Searching crystals that contain magnesium for a target maximum zone-centre phonon frequency without LO shift

One candidate at a time, calculations with PBE+D3(BJ) in VASP determine the maximum zone-centre phonon frequency without LO shift until one of 9 crystals that contain magnesium gives 814 cm⁻¹ within 20 cm⁻¹.

For each candidate, the mean nearest-neighbour distance is already known from earlier calculations:

```
candidate         mean nearest-neighbour distance (Å)
MgIn2Se4 (I-42d)                                2.618
MgSiN2 (P3m1)                                   1.782
MgCl2 (P-4m2)                                   2.352
MgGeN2 (P3m1)                                   1.880
Mg2TeS (P3m1)                                   2.521
MgCdCl4 (C2/m)                                  2.539
Mg2AsBr (R3m)                                   2.552
Mg2AsI (R3m)                                    2.602
MgSnN2 (P3m1)                                   2.050
```

Among crystals that contain magnesium, a larger mean nearest-neighbour distance mostly goes with a lower maximum zone-centre phonon frequency without LO shift, according to earlier results. The search uses this to choose candidates.

The first result, for MgSiN2, is 1043 cm⁻¹. That is too high, so the next candidate has a larger mean nearest-neighbour distance: MgSnN2, with a mean nearest-neighbour distance of 2.050 Å. It gives 653 cm⁻¹. A straight line through the last two results puts the target at a mean nearest-neighbour distance of about 1.939 Å. Among the remaining candidates, MgGeN2 comes nearest (1.880 Å) and gives 809 cm⁻¹. This crystal is the one the search looks for, so the search stops here.